Target: a formation energy of -1.22 eV/atom ± 0.03 eV/atom for Mg3Al2N4 (C2/c). Runs with r2SCAN in VASP vary the share of Mg replaced by Zn until the target is met. Runs are possible only at 0, 16.7, 50, 83.3 and 100 %.

The first try uses 83.3 % and yields -0.75 eV/atom. This exceeds the target, but one result cannot say which way to move. A second run at 16.7 % gives -1.10 eV/atom. The result moves closer but still misses the target. A run further on, at 0 %, gives -1.20 eV/atom. This lies within the tolerance, so the search ends after three runs.